# Adjustment of pressure toward a set lattice parameter a for MgZn2SeS2 (P3m1)

At which pressure does the lattice parameter a of MgZn2SeS2 (P3m1) come to 3.9330 Å, within 0.0040 Å? This was answered with PBE calculations in GPAW. Runs were possible only at 0, 1, 2, 3 and 4 GPa.

A first calculation at 0 GPa returned 3.9750 Å. The value so far was too high. Since pressure usually shortens the lattice parameters, the next run used 1 GPa, which gave 3.9536 Å. A straight line through the last two runs reached the target at about 2.0 GPa. The nearest available setting, 2 GPa, gave 3.9336 Å. As this lay within the tolerance, the search stopped here, having used three runs.

Below is the full sequence of runs, given in the order they were performed.

```
pressure (GPa)   a (Å)
0               3.9750
1               3.9536
2               3.9336
```